**Setting the band gap of SiS2 (Ibam) through adjustment of the share of S replaced by Te**

The aim is to find the share of S replaced by Te at which the band gap of SiS2 (Ibam) reaches 2.4 eV, to within 0.1 eV. This is answered with rVV10 calculations in the unnamed code. It should be borne in mind that the workflow permits runs at 0, 25, 50, 75 and 100 % alone.

Run one is made at 75 % and gives 0.3 eV. That is too low, but which way to go is not yet known from one run. A trial at 50 % gives 0.6 eV. Still short of the target, though heading the right way, so the next run goes on to 25 %. The result is 1.5 eV. On a linear estimate from the two most recent runs, the target lies near 0 %. A run at 0 %, the nearest available setting, gives 2.4 eV. This is within tolerance of the target, so the search ends here.